Target for this search: an elastic constant C12 of 129 GPa, within 5 GPa, among 10 crystals that contain indium. The candidates are calculated one by one with SevenNet-l3i5+D3(BJ) in SevenNet.

For each candidate, the formation energy is available from earlier work and is summarised here.

| candidate | structure | formation energy (eV/atom) |
|---|---|---|
| InCu2BSe4 | I-4 | -0.23 |
| Sc3InO6 | R3 | -3.10 |
| ScInCdO4 | R3m | -2.11 |
| Al3InO6 | R3 | -2.69 |
| Ga2InP3 | P6_3mc | -0.29 |
| Al3In2P5 | R3m | -0.40 |
| GaIn4Sb5 | I-4 | -0.05 |
| Ga3In4As7 | R3m | -0.21 |
| YInO3 | R32 | -2.59 |
| In2TeSe | P6_3mc | -0.37 |

The choice is guided by a trend seen in earlier results for crystals that contain indium: where the formation energy is higher, the elastic constant C12 is mostly lower. First, Al3InO6 was calculated, giving 162 GPa. As the value is too high, the search moved to a higher formation energy, choosing ScInCdO4 (-2.11 eV/atom). The calculation gave 127 GPa. The target is reached with ScInCdO4, at 127 GPa, after two runs.